We seek, among 10 crystals that contain zinc, a crystal whose Debye temperature is 353.97 K to within 10.00 K. Each candidate is calculated in turn using PBE in the unnamed plane-wave code. Known values of the mean atomic mass for the candidates are as follows.

\begin{tabular}{lr}
\hline
candidate & mean atomic mass (u) \\
\hline
ScZnTlO4 (R3m) & 54.1 \\
ZnCd2HgSe4 (Cm) & 100.8 \\
La2MgZn (P4/mmm) & 91.9 \\
Mg3Zn3N4 (P2/m) & 32.5 \\
ZnSn3Te4 (Pm-3m) & 116.5 \\
Zn3CdSeS3 (Amm2) & 60.5 \\
Zn4SiGeSn2O12 (R3) & 39.6 \\
HfZnFe2O6 (R3) & 45.2 \\
Mg3ZnIn2 (P-62m) & 61.3 \\
Zn2NiO3 (P-3m1) & 39.6 \\
\hline
\end{tabular}

The choice is guided by a trend seen in earlier results for crystals that contain zinc: a higher mean atomic mass mostly comes with a lower Debye temperature. The first run concerns HfZnFe2O6 and gives 416.69 K. This result is too high. A crystal with a higher mean atomic mass is tried next. That is Zn3CdSeS3, with a mean atomic mass of 60.5 u. It gives 283.63 K. A linear estimate based on the last two runs points to a mean atomic mass of about 52.4 u. ScZnTlO4, at 54.1 u, is the nearest remaining choice and gives 358.04 K. The result meets the target of 353.97 K, so this is the crystal that was looked for.